Here we have 9 crystals of space group I-42m. We want one whose lattice parameter a is 5.723 Å, give or take 0.010 Å. The runs use WC in GPAW, one candidate at a time.

We start from the mean atomic mass, which is known for all candidates:

```
candidate	mean atomic mass (u)
Ga4As3P	66.8
Al4As3P	45.5
AgAu2PSe4	106.1
Li2AgPSe4	58.6
Ga2CdSiAs4	72.5
In4As3P	89.4
CdCu2SiSe4	72.9
CdCu2GeSe4	78.5
In2CdSiAs4	83.7
```

The mean atomic mass helps us here. In earlier results for crystals of space group I-42m, crystals with a higher mean atomic mass mostly also had a larger lattice parameter a. We start with Al4As3P. The result is 5.629 Å. The result is too low. A crystal with a higher mean atomic mass should help. We choose Ga4As3P, at 66.8 u, and get 5.637 Å. The value is below the target. Next comes CdCu2GeSe4, whose mean atomic mass is higher at 78.5 u. The result is 5.740 Å. A linear estimate through the two most recent results gives a mean atomic mass of about 76.6 u. Of the candidates still available, CdCu2SiSe4 lies nearest at 72.9 u, and its result is 5.696 Å. This search finds no crystal. The results so far suggest a mean atomic mass between 72.9 u and 78.5 u. The rule of the search suggests the same. But no candidate left to try lies in that range. Of all results, CdCu2GeSe4 came closest, at 5.740 Å.